The aim is to find the share of Pt replaced by Ni at which TiPtGe (half-Heusler) attains a volume per atom of 16.8 Å³, to within 0.1 Å³. Calculations with r2SCAN+rVV10 in VASP provide the answer. Only the settings 0, 25, 50, 75 and 100 % enter the calculations, so the answer must come from among them.

At 100 %, the first calculation yields 14.7 Å³. The initial run, at the extreme setting, undershoots. Since nothing lies further out, the search continues inward with 50 %, which returns 16.1 Å³. A straight line through the last two runs reaches the target at about 25 %. The nearest available setting is 25 %, and it gives 16.8 Å³. This meets the target of 16.8 Å³ within the tolerance, so no further runs are needed.

The following table collects each run in turn, from first to last.

\begin{tabular}{lr}
\hline
share replaced (\%) & volume per atom (Å³) \\
\hline
100 & 14.7 \\
50 & 16.1 \\
25 & 16.8 \\
\hline
\end{tabular}